The aim is to find, among 8 crystals of space group Pm-3m, one whose shear modulus is 8 GPa to within 2 GPa. Each candidate is calculated in turn with PBEsol, using VASP. The table below lists the mean nearest-neighbour distance for each candidate, taken from earlier calculations.

```
candidate  mean nearest-neighbour distance (Å)
Ba3CdF8                                 2.4785
LaSc3As4                                2.8163
Ba4SeO3                                 2.9320
Rb3NaBr4                                3.3450
Zr3TaC4                                 2.3028
K4Br3Cl                                 3.2437
Ba4Se3O                                 3.1857
Mg4TeS3                                 2.6998
```

For crystals of space group Pm-3m, earlier calculations suggest that the mean nearest-neighbour distance and the shear modulus tend to move in opposite directions: a larger mean nearest-neighbour distance mostly means a lower shear modulus. That guides which candidate to try.

1. The search begins with Ba3CdF8. Its shear modulus is 22 GPa.
2. The value lies above the target, and LaSc3As4, whose mean nearest-neighbour distance of 2.8163 Å is larger, is tried next. The result is 49 GPa.
3. The result for LaSc3As4 moved away from the target, against the rule of thumb, so the mean nearest-neighbour distance is clearly not all that counts. We carry on with the search. Being too high, this points towards a larger mean nearest-neighbour distance. The candidate Ba4Se3O, with a mean nearest-neighbour distance of 3.1857 Å, gives 25 GPa.
4. Being too high, this points towards a larger mean nearest-neighbour distance. The candidate K4Br3Cl, with a mean nearest-neighbour distance of 3.2437 Å, gives 9 GPa.

That fits the target of 8 GPa, so this crystal is the answer.